Finding the biaxial strain in the (0001) plane that gives Al2Ga3InN6 (P3m1) a chosen mean nearest-neighbour distance

I tried to determine the biaxial strain in the (0001) plane at which Al2Ga3InN6 (P3m1) reaches a mean nearest-neighbour distance of 1.947 Å, allowing a deviation of 0.001 Å. All runs were done with PET-MAD-S 1.6 in UPET 0.3.1. I could only run the calculations at -2.4, -1.2, 0, +1.2 and +2.4 %.

At 0 %, where I began, the value came out as 1.938 Å.

The value so far was too low. Since stretching a crystal usually moves its atoms apart, I moved to +1.2 %, which gave 1.943 Å.

Using the last two runs for a linear estimate, I expected the target at roughly +2.2 %. At +2.4 %, the closest setting I had, the result was 1.947 Å.

That is close enough to the target of 1.947 Å, and the search ended after three runs.

The runs I made, listed in the same order as I did them, are shown in this table.

| strain (%) | mean nearest-neighbour distance (Å) |
|---|---|
| 0 | 1.938 |
| 1.2 | 1.943 |
| 2.4 | 1.947 |